Here is the search for a formation energy of -0.2259 eV/atom, within 0.0400 eV/atom, among 14 crystals that contain gallium. Each candidate was calculated in turn with PET-MAD-S 1.6 in UPET.

I have listed the volume per atom for every candidate below, as known from earlier calculations.

```
candidate    structure  volume per atom (Å³)
GaCuS2           I-42d                18.642
Al3Ga2As5          R3m                22.877
GaIn4As3P2         R3m                26.214
Al2GaIn2P5         R3m                22.486
GaIn4As2N3         R3m                19.078
Al2GaInP4           Cm                21.657
GaCd2AgS4       Pmn2_1                23.443
AlGa2In3N6        P3m1                13.271
ScAl2GaN4        P-42m                11.636
Al2Ga2BiSb3       Pmm2                29.949
YSc2Ga3N6           Cm                11.200
Al4Ga2AsN5          Cm                12.215
Al2Ga2InAs5        R3m                23.948
GaIn3AsP3         Pmm2                24.861
```

To choose, I relied on what earlier results show for crystals that contain gallium: where the volume per atom is larger, the formation energy is mostly higher too.

I started with GaCuS2, which gave -0.7401 eV/atom. Since the result was too low, I moved to a crystal with a larger volume per atom, GaIn4As3P2 (26.214 Å³), and got -0.3800 eV/atom. A linear estimate from the last two results gives a volume per atom of about 29.454 Å³. The nearest candidate still left was Al2Ga2BiSb3 (29.949 Å³), which gave -0.1825 eV/atom. Unfortunately, the search ended without finding it. What the results and the search rule point to is a volume per atom between 26.214 Å³ and 29.949 Å³, and there is no untested candidate left in that range. The closest value was that of Al2Ga2BiSb3, at -0.1825 eV/atom.